To find which of 10 crystals of space group P4/mbm reaches a volume per atom of 11.7 Å³ within 0.4 Å³, we ran PBE calculations in VASP, one candidate at a time. For each candidate, the mean atomic mass was known beforehand:

| candidate | mean atomic mass (u) |
|---|---|
| Ta3Mn5B2 | 84 |
| Pr2MnGe2 | 96 |
| NdIn2Ni9 | 75 |
| LuZn2Ni4Cu5 | 72 |
| Sc2CoIr5B2 | 113 |
| Mg2VAu5B2 | 111 |
| Nb3Mn4RuC2 | 62 |
| Nd2InNi2 | 104 |
| Pr2CdNi2 | 102 |
| Zr2FeB2 | 52 |

The choice followed earlier results for crystals of space group P4/mbm, in which a higher mean atomic mass was mostly accompanied by a larger volume per atom. A first calculation for LuZn2Ni4Cu5 gave 13.2 Å³. Since the result was too high, we chose Nb3Mn4RuC2, with a lower mean atomic mass (62 u). Its result was 12.0 Å³. With 12.0 Å³, Nb3Mn4RuC2 met the target of 11.7 Å³. The search took two runs.